The task is to find the biaxial strain in the (0001) plane at which W2SeS3 (P-3m1) has a density of 8.171 g/cm³, give or take 0.020 g/cm³. We use PBE+D3(BJ) in the unnamed code and try one setting after another. Only -1.2, 0, +1.2 and +2.4 % are available as settings for the runs, and any answer must be chosen from among them.

The first run is made at 0 % and gives a value of 8.340 g/cm³.

Because the current value is too high, we need to push it the other way. Here a basic physical fact helps: stretching a crystal usually lowers its density. Following it, we choose +1.2 % and obtain 8.176 g/cm³. The result lies within the tolerance, which means the search is finished. Reaching 8.171 g/cm³ took two runs.